**Search over strain along [11-20] under uniaxial stress for the volume per atom of TiTaW2 (P-3m1)**

For TiTaW2 (P-3m1), the strain along [11-20] under uniaxial stress giving a volume per atom of 17.06 Å³, within 0.01 Å³, was sought. The runs used LAK in VASP 6.6.1. Runs were available for -1, 0, +1 and +2 %, and only for these.

A first run was made at 0 %. It gave 17.02 Å³. It is known that stretching a crystal usually gives it more volume. With the value too low, +2 % was chosen next and gave 17.12 Å³.

A straight line through the last two runs reached the target at about +0.8 %. The nearest available setting was +1 %, which gave 17.06 Å³. This lay close enough to 17.06 Å³, and the search was ended after three runs.